Calculations with PET-OMat-S, performed with UPET, are used to establish at which share of Y replaced by Sc the lattice parameter a of YPtBi (half-Heusler) comes to 6.75 Å within 0.01 Å. The settings open to calculation are restricted to 0, 25, 50, 75 and 100 %.

The search is begun at 25 %, where 6.70 Å is obtained.

This value is too low. Since a single run does not show in which direction to proceed, a second run is made at 50 %. It gives 6.64 Å.

From a straight line through the two most recent results, the target is expected at about 4 %. At 0 %, the closest setting available, 6.75 Å is obtained.

This value lies within the tolerance of the target, so the search is concluded after three runs.